In this part we want to find which of 9 crystals that contain phosphorus has an effective hole mass of 0.15 mₑ, within 0.03 mₑ. The effective hole mass is calculated for one candidate at a time with r2SCAN+rVV10 in VASP. From earlier calculations we already know the band gap for every candidate. These values are shown here:

```
candidate      structure  band gap (eV)
Al4As3P               Pc           1.71
AgBiP2Se6            R-3           1.63
NbTl3P2Cl2          Fmm2           1.09
Mg2AsPSe6             R3           1.92
InB5P3N3            Amm2           0.69
LiCdP       half-Heusler           1.10
SnPS3                 Pc           2.14
InBSbP               R3m           0.63
PbPTe3               R-3           1.12
```

Earlier results for crystals that contain phosphorus show that those with a larger band gap mostly have a larger effective hole mass. We used this to guide which candidate to try.

We started with InB5P3N3, which gives 0.19 mₑ. The result is too high. InBSbP, with a band gap of 0.63 eV, is a candidate with a smaller band gap, and it gives 0.16 mₑ. Since this is within the tolerance of the target, we can stop here.